# Searching crystals with the fcc structure for a target Fermi velocity

Which of 13 crystals with the fcc structure has a Fermi velocity of 5.83 ×10⁵ m/s, within 0.40 ×10⁵ m/s? The Fermi velocity is determined for one candidate at a time with GPAW using rSCAN. Previous calculations have established the mean nearest-neighbour distance for each candidate, and the table that follows gathers these results.

```
candidate  mean nearest-neighbour distance (Å)
Au                                        2.93
W                                         2.84
Ag                                        2.90
Ti                                        2.90
Rh                                        2.70
Pt                                        2.79
Ni                                        2.46
Co                                        2.48
In                                        3.33
Sb                                        3.38
Nb                                        2.97
Cu                                        2.53
Ta                                        2.98
```

The choice of candidates was guided by earlier results for crystals with the fcc structure, in which a larger mean nearest-neighbour distance is mostly accompanied by a higher Fermi velocity. Co is taken as the first candidate and yields 5.18 ×10⁵ m/s. As the result falls short of the target, the search turns to a crystal with a larger mean nearest-neighbour distance, namely Rh (2.70 Å), and obtains 6.21 ×10⁵ m/s. The crystal thus satisfies the requirement, and the search concluded after two runs.